## Finding a crystal with the right effective electron mass among crystals of two elements

Here there are 13 crystals of two elements, and the goal is the one whose effective electron mass comes to 0.31 mₑ, within 0.04 mₑ. Each candidate is calculated separately with PBE, using PySCF 2.15.1. All crystal structures had been relaxed with PBEsol before these calculations were run. Each candidate's minimum direct gap is already known from earlier calculations, and the table below lists them:

```
candidate	structure	minimum direct gap (eV)
Si2Ge	P-3m1	1.3
CaBr2	Pnnm	4.6
Li3Sb	Fm-3m	2.4
Li3P	Fm-3m	3.3
Li3As	Fm-3m	2.5
SnC	zinc blende	1.8
CsF	rock salt	5.9
CaI2	Pnnm	3.4
BN	zinc blende	8.8
BN	wurtzite	8.3
ZnSe	wurtzite	1.4
CdS	zinc blende	1.1
TiO2	P3_121	3.4
```

For crystals of two elements, earlier results show that the minimum direct gap and the effective electron mass mostly rise together, with a larger minimum direct gap going along with a larger effective electron mass, and that guides the search.

The first candidate is CaI2, with an effective electron mass of 0.62 mₑ.

The result is too high, so a crystal with a smaller minimum direct gap comes next: ZnSe, with a minimum direct gap of 1.4 eV. It gives 0.10 mₑ.

A straight line through the last two results puts the target at a minimum direct gap of about 2.2 eV. Among the candidates left, Li3Sb comes nearest with 2.4 eV, and it gives 0.36 mₑ.

We're above the target, so we pick SnC, whose minimum direct gap of 1.8 eV is smaller. That gives 0.29 mₑ.

That matches the target of 0.31 mₑ, so this is the crystal the search was after.